The question was at which share of Se replaced by Bi the density of states near the Fermi level of ZrTiSe4 (P2/m) reaches 0.473 states/eV per atom, within 0.010 states/eV per atom. It was answered by calculations with LDA in VASP. All structures used here had first been relaxed with r2SCAN+D3(BJ). No runs can be made at settings other than 0, 6.25, 12.5 and 25 %.

The first run, at 25 %, gave 0.579 states/eV per atom. Since the first run already used an extreme setting and its value came out too high, the search could only continue in one direction. The next run was made at 6.25 %, which gave 0.420 states/eV per atom. From a straight line through the last two runs, the target is expected at about 12.5 %. The closest available setting is 12.5 %, and it gave 0.468 states/eV per atom. The target of 0.473 states/eV per atom is met within the tolerance, so no further runs were needed.

The table below gives every run mentioned above, in the sequence in which it was carried out.

\begin{tabular}{lr}
\hline
share replaced (\%) & DOS within 0.4 eV of the Fermi level (states/eV per atom) \\
\hline
25 & 0.579 \\
6.25 & 0.420 \\
12.5 & 0.468 \\
\hline
\end{tabular}